Goal: find, among 11 crystals that contain boron, one with a bulk modulus of 247.96 GPa (±8.00 GPa). Each candidate is calculated in turn with PET-MAD-S 1.6 in UPET. Earlier calculations give the formation energy of each candidate:

| candidate | formation energy (eV/atom) |
|---|---|
| Al3B2As3P2 (Imm2) | -0.251 |
| GaInB2Sb2P2 (P3m1) | -0.027 |
| InBSb2 (R3m) | 0.334 |
| WMoB8 (Pmmn) | -0.193 |
| MoB2 (P6_3/mmc) | -0.460 |
| Ga6BSb7 (R3m) | -0.088 |
| Ga3In2BSb6 (P3m1) | -0.019 |
| InB3Sb4 (P-43m) | 0.444 |
| CdSiB4 (Pmmm) | 0.590 |
| GaB2P3 (P3m1) | -0.280 |
| AlBSbP (P3m1) | -0.152 |

Going by past results for crystals that contain boron, those with a higher formation energy mostly show a lower bulk modulus, and the candidate is chosen accordingly.

1. AlBSbP goes first and gives a bulk modulus of 86.37 GPa.
2. Fell short. Next, MoB2, whose formation energy is lower at -0.460 eV/atom, gives 248.61 GPa.

It matches 247.96 GPa, which ends the search after two runs.